Using PBEsol in VASP, we calculate the mean nearest-neighbour distance of 15 crystals of space group I4/m one by one until we find a mean nearest-neighbour distance of 2.69 Å within 0.01 Å. The following table gives the known mean atomic mass of each candidate.

```
candidate,mean atomic mass (u)
Na4IrO4,38.69
ZrTi4N5,35.27
SnSe2,92.22
Sr2LiReO6,46.44
Ta4VN5,84.48
Ba2LaVO6,56.05
La2GaRuO6,54.46
CrNi4,57.35
Sr2MgMoO6,39.15
Sr2HfNbO6,54.26
Sr2TaGaO6,52.19
Sr2CoWO6,51.40
Mg4ZnO5,24.26
ZrRuPb2O6,70.27
Ba2WPbO6,76.17
```

For crystals of space group I4/m, earlier results suggest a simple rule: a higher mean atomic mass usually means a larger mean nearest-neighbour distance. We let this rule steer the search.

The first calculation, for Ba2LaVO6, gives 2.12 Å.

With the value too low, the next choice is SnSe2, which has a higher mean atomic mass of 92.22 u and gives 2.69 Å.

We have found the crystal we were looking for, after two runs.